Tuning the formation energy of Al2AsP (Pm) by share of As replaced by Sb

Goal: find the share of As replaced by Sb that brings the formation energy of Al2AsP (Pm) to -0.6905 eV/atom within 0.0100 eV/atom, using r2SCAN calculations in GPAW. Only the following settings can be run: 0, 33.3, 66.7 and 100 %.

At 100 % the result is -0.4577 eV/atom.

The first run was at the end of the setting range, and its value was too high. With only one direction left, I moved to 33.3 %, which gave -0.5995 eV/atom.

Closer, but still short of the target. Going further, to 0 %, gives -0.6900 eV/atom.

That meets the target within tolerance. I ended the search after three runs.